Target: a change in volume per atom of 2.11 %, within 0.10 %, among 11 point defects in crystals that contain arsenic. Candidates are calculated one at a time with PET-OMAD-S in UPET.

Distance to the site's neighbours from earlier calculations, by candidate:

```
candidate    crystal structure                                                             defect  mean distance to neighbours (Å)
In4SbAs3                 P-42m                    8.33% Se, +3% biaxial strain in the (001) plane                             2.79
GaIn5As6                 P-4m2                                         Zn-doped, cell of 48 atoms                             2.48
In4AsP3                    R3m                                         Al-doped, cell of 32 atoms                             2.42
Ga3Sb2As                  P3m1  S-doped, +3% biaxial strain in the (0001) plane, cell of 24 atoms                             2.54
Cu3AsSe4                 I-42m                                         Ni-doped, cell of 32 atoms                             2.27
AlGa5As6                  P3m1                                         Pb-doped, cell of 36 atoms                             2.71
Ta2AsP                    Imm2                                                           5.56% Nb                             2.57
Al2SbAs                  P-4m2                                         In-doped, cell of 32 atoms                             2.70
GaInAsN                   P3m1                                                            11.1% S                             2.49
Ga2In2SbAs3               Amm2                                                           12.5% Pb                             2.77
BaZnAsF                 P4/nmm                                                           12.5% Te                             2.82
```

Guide for the choice: in earlier results on point defects in crystals that contain arsenic, those with a larger distance to the site's neighbours mostly had a larger change in volume per atom. The search begins with Al-doped In4AsP3, which gives -1.36 %. The value is too low. BaZnAsF with 12.5% Te, with a larger distance to the site's neighbours of 2.82 Å, comes next and gives 2.17 %. BaZnAsF with 12.5% Te meets the target of 2.11 % with 2.17 %, after two runs.